## Which biaxial strain in the (001) plane gives NbVO4 (Cmmm) the wanted mean nearest-neighbour distance

Finding the biaxial strain in the (001) plane at which the mean nearest-neighbour distance of NbVO4 (Cmmm) is 1.9772 Å, within 0.0010 Å, took several PBEsol calculations in VASP, which I describe below. Runs are possible only at -1.6, -0.8, 0, +0.8 and +1.6 %, so that is the set of settings to choose from.

At 0 %, the first calculation came out at 1.9715 Å. The value so far was too low, and since stretching a crystal usually moves its atoms apart, the next setting had to lie on the side that corrects this. I chose +0.8 %, which gave 1.9778 Å. Since this lies within the tolerance, the search was complete after two runs.